### Finding a target minimum direct gap among crystals that contain lead

Which of 11 crystals that contain lead has a minimum direct gap of 1.73 eV, within 0.10 eV? To find out, the minimum direct gap is calculated with PBEsol in the unnamed plane-wave code for one candidate at a time.

The table below lists the formation energy of each candidate, as known from earlier calculations.

```
candidate,formation energy (eV/atom)
Sr2ZrPbO6 (Amm2),-2.50
Cs2Pb2Br3Cl3 (P4mm),-1.47
Pb3SeS2 (I4/mmm),-0.55
Sr2HfPbO6 (Fm-3m),-2.53
PbF3 (Fm-3m),-2.09
Ca3PbF8 (Pm-3m),-3.53
Ti2SnPb3O9 (P4/mmm),-2.04
Ba2Zr3PbO9 (P4/mmm),-3.08
CaHf2PbO6 (Imm2),-2.98
HgPb2Cl6 (I4/mmm),-0.84
Pb7Te2S5 (C2/m),-0.48
```

The search is guided by a trend seen in earlier results for crystals that contain lead, namely that those with a higher formation energy mostly have a smaller minimum direct gap.

1. The search opens with Ba2Zr3PbO9, which gives 3.36 eV.
2. Since the value is too high, we choose Ti2SnPb3O9, which has a higher formation energy of −2.04 eV/atom. The calculation yields 1.73 eV.

This value lies within the tolerance of the target, so this crystal is the one we were looking for.